Finding the biaxial strain in the (0001) plane that gives SrAu2 (P6/mmm) a target mean nearest-neighbour distance

For SrAu2 (P6/mmm), the mean nearest-neighbour distance should come to 2.934 Å, within 0.002 Å. Calculations with PBE+D3(BJ) in CP2K 2026.2 determine the biaxial strain in the (0001) plane needed. Calculations are available only at the following settings: -1.5, -1, -0.5 and 0 %.

A first calculation at 0 % yields 2.944 Å.
So far the result is too high. It is known that stretching a crystal usually moves its atoms apart. The search therefore continues with -0.5 % and obtains 2.933 Å.
The result is close enough to the target of 2.934 Å, and the search stops here.
Exactly 2.934 Å would follow at about -0.455 %, interpolated between the runs.